The task is to find, among 12 crystals that contain indium, one whose band gap is 1.1 eV, within 0.1 eV. I calculate candidates one by one with HSEsol in VASP 6.6.1. Before these calculations, PBE serves to relax the crystal structures. I start from the known mean atomic mass of the candidates, listed here.

| candidate | structure | mean atomic mass (u) |
|---|---|---|
| InAg7O4 | P2/m | 78 |
| AlIn5P2N4 | Cm | 60 |
| GaIn3N4 | P3m1 | 59 |
| AlInAsP | P3m1 | 62 |
| GaIn2As3 | Cc | 87 |
| In4As3P | Amm2 | 89 |
| Y2InN3 | P-3m1 | 56 |
| AlGaIn4P6 | Cm | 62 |
| AlIn3As2P2 | Cm | 73 |
| AlGa2InSbAs3 | Cm | 78 |
| Y2AlInN4 | I-4m2 | 47 |
| YSc2Al2InN6 | C2 | 36 |

The choice follows a trend from earlier results for crystals that contain indium: a higher mean atomic mass mostly comes with a smaller band gap.

1. For Y2InN3, the first candidate, the band gap comes out at 1.6 eV.
2. Too high, so I move to a higher mean atomic mass. AlGaIn4P6 has 62 u and comes out at 1.6 eV.
3. The value is too high. Next is InAg7O4, with a higher mean atomic mass of 78 u, and it gives 1.1 eV.

With 1.1 eV, InAg7O4 meets the target. That takes three runs.